This section searches 12 crystals of three elements for one with a band gap of 7.47 eV, to within 0.30 eV. Candidates are calculated one at a time with PBE0@PBE in GPAW. All structures entering these calculations had previously been relaxed with PBEsol.

The known values of the mean atomic mass for the candidates are collected in the following table.

```json
[
  {"candidate": "MgZn4Se5", "structure": "R3m", "mean atomic mass (u)": 68.07},
  {"candidate": "SiC5N8", "structure": "I-4", "mean atomic mass (u)": 14.30},
  {"candidate": "MgCdO2", "structure": "P-4m2", "mean atomic mass (u)": 42.18},
  {"candidate": "GaAl3N4", "structure": "P6_3mc", "mean atomic mass (u)": 25.84},
  {"candidate": "ZrGeO4", "structure": "I4_1/a", "mean atomic mass (u)": 37.98},
  {"candidate": "SrSnO3", "structure": "I4/mcm", "mean atomic mass (u)": 50.87},
  {"candidate": "LiAlO2", "structure": "R-3m", "mean atomic mass (u)": 16.48},
  {"candidate": "GeCO4", "structure": "Cc", "mean atomic mass (u)": 24.77},
  {"candidate": "MgAs2O6", "structure": "Cmmm", "mean atomic mass (u)": 30.02},
  {"candidate": "Sr2SO", "structure": "R-3m", "mean atomic mass (u)": 55.82},
  {"candidate": "SiCO4", "structure": "C222_1", "mean atomic mass (u)": 17.35},
  {"candidate": "Y2AsN", "structure": "P3m1", "mean atomic mass (u)": 66.69}
]
```

The choice was guided by a trend seen in earlier results for crystals of three elements, namely that a higher mean atomic mass mostly comes with a smaller band gap.

The first candidate is SiCO4, and its band gap comes out as 9.27 eV.

As this is above the target, the next candidate is MgAs2O6, whose mean atomic mass of 30.02 u is higher. Its calculation yields 2.68 eV.

By a linear estimate from the last two runs, the target lies at a mean atomic mass of about 20.81 u. The calculation for the nearest remaining candidate, GeCO4 with 24.77 u, gives 7.10 eV.

After three runs, the search stops here. The mean atomic mass of the wanted crystal should lie between 17.35 u and 24.77 u, as follows from the results gathered so far and from the rule used to guide the search. No untried candidate has a mean atomic mass in this range, and the nearest value found was 7.10 eV for GeCO4.